The candidates are 11 crystals that contain oxygen, and the target is a minimum direct gap of 2.193 eV, within 0.200 eV. Calculations with LDA in ABINIT treat them one at a time. Structural relaxation preceded these calculations and used r2SCAN+D3(BJ).

The search can draw on the mean atomic mass, which is known for every candidate:

| candidate | structure | mean atomic mass (u) |
|---|---|---|
| BaP2H4O4 | Ccce | 24.3 |
| BaO | P4/nmm | 76.7 |
| PdO2 | CdI2 type | 46.1 |
| CO2 | Cmce | 14.7 |
| RuO4 | C2/c | 33.0 |
| Mg2H2O3 | P-3m1 | 14.1 |
| Si2H2O3 | R-3 | 15.2 |
| SnO | Pmn2_1 | 67.4 |
| PbO | P4/nmm | 111.6 |
| PtO2 | CdI2 type | 75.7 |
| NiO2 | CdI2 type | 30.2 |

Among crystals that contain oxygen, a higher mean atomic mass mostly goes with a smaller minimum direct gap, according to earlier results. The search uses this trend to pick the next candidate. The first candidate is Si2H2O3, with a minimum direct gap of 6.233 eV. A value that is too high calls for a higher mean atomic mass, so BaO, whose mean atomic mass is 76.7 u, is calculated next, giving 3.448 eV. A straight line through the last two results puts the target at a mean atomic mass of about 104.4 u. Of the remaining candidates, PbO comes nearest with 111.6 u and gives 2.181 eV. This crystal is the one sought, which ends the search after three runs.